We seek the strain along [110] under uniaxial stress for which the calculated volume per atom of LiMgP (half-Heusler) equals 18.101 Å³ within 0.008 Å³. All runs use PET-OMat-S in UPET. The setting can take only the values -0.5, 0, +0.5 and +1 %, and each run uses one of these.

A first calculation at +1 % gives 18.157 Å³.

The value so far is too high. Since stretching a crystal usually gives it more volume, the next setting is +0.5 %, which gives 18.100 Å³.

This agrees with the target of 18.101 Å³ to within the tolerance, which ends the search after two runs.

If the runs are interpolated, the setting that gives exactly 18.101 Å³ is about +0.509 %.